## Searching among crystals of three elements for a given minimum direct gap

The task is to find, among 15 crystals of three elements, a crystal whose minimum direct gap is 3.0 eV, with a tolerance of 0.1 eV. Each candidate is calculated in turn using PBEsol in VASP 6.6.1. The table below lists the formation energy of each candidate, taken from earlier calculations.

| candidate | structure | formation energy (eV/atom) |
|---|---|---|
| TiSn3O8 | P2 | -2.09 |
| TlCuO | P4_322 | -0.44 |
| Zn2HgTe3 | P6_3mc | -0.29 |
| TiZnF6 | R-3 | -3.01 |
| Ag2TeO3 | C2/m | -0.50 |
| Ba2SO | R-3m | -2.32 |
| TaVO4 | Cmc2_1 | -2.49 |
| Tl3I2Br | P4/mmm | -0.77 |
| InBN2 | Pmn2_1 | -0.17 |
| LuAsO3 | R-3c | -2.07 |
| Ga3In2P5 | C2 | -0.31 |
| LiSbTe2 | P-3m1 | -0.44 |
| MgZn3S4 | Pm | -0.95 |
| VPO5 | C2/c | -2.28 |
| Si3SnO8 | P3m1 | -2.41 |

The choice is guided by earlier results for crystals of three elements, in which those with a higher formation energy mostly have a smaller minimum direct gap.

The first candidate is TiZnF6, whose minimum direct gap comes out as 4.3 eV.

The result is above the target. We therefore move to a higher formation energy and take LuAsO3 (-2.07 eV/atom), which gives 0.3 eV.

The last two results, taken on a straight line, point to a formation energy of about -2.70 eV/atom. We therefore take TaVO4, whose formation energy of -2.49 eV/atom is nearest, and obtain 0.7 eV.

The search ends here without a match. Judging by the results so far and the rule that guided the search, the crystal sought should have a formation energy between -3.01 eV/atom and -2.49 eV/atom, yet none of the candidates still untried falls in that range. The closest result was that of TiZnF6, at 4.3 eV.